This search covers 11 crystals that contain strontium. The target elastic constant C12 is 24.70 GPa, within 3.00 GPa. Candidates are calculated one after the other with MACE-MPA-0 in MACE.

Known values of mean nearest-neighbour distance from earlier calculations are given in the table for each candidate.

| candidate | mean nearest-neighbour distance (Å) |
|---|---|
| KSrNbSbO6 (F-43m) | 2.209 |
| Sr3Ta2SnO9 (P4/mmm) | 2.202 |
| BaSrHfSnO6 (P4/mmm) | 2.238 |
| SrTaO3 (cubic perovskite) | 2.199 |
| Ba2SrZr3O9 (P-3m1) | 2.289 |
| BaSrCa2Sb2O (I4mm) | 2.839 |
| SrCu3O4 (P4/mmm) | 2.035 |
| Sr4Sb2O (I4/mmm) | 2.862 |
| Sr3SnO (Pm-3m) | 2.794 |
| Sr3HfSnO7 (I4mm) | 2.191 |
| Sr2RuGeO6 (I4/m) | 2.069 |

For crystals that contain strontium, earlier results link mean nearest-neighbour distance and elastic constant C12. A larger mean nearest-neighbour distance mostly comes with a lower elastic constant C12. The choice below follows this.

First candidate: Sr3HfSnO7. Its elastic constant C12 comes out at 55.08 GPa. The result is too high. Next is a crystal with a larger mean nearest-neighbour distance: BaSrHfSnO6, with 2.238 Å. It gives 78.09 GPa. This step went away from the target, although the rule of thumb said otherwise. So the mean nearest-neighbour distance does not explain everything. BaSrHfSnO6 is set aside, and the search continues. As the result is too high, Sr3SnO is taken next, its mean nearest-neighbour distance of 2.794 Å being larger. The calculation gives 25.87 GPa. The result is within the tolerance. This crystal is the answer. The search took three runs.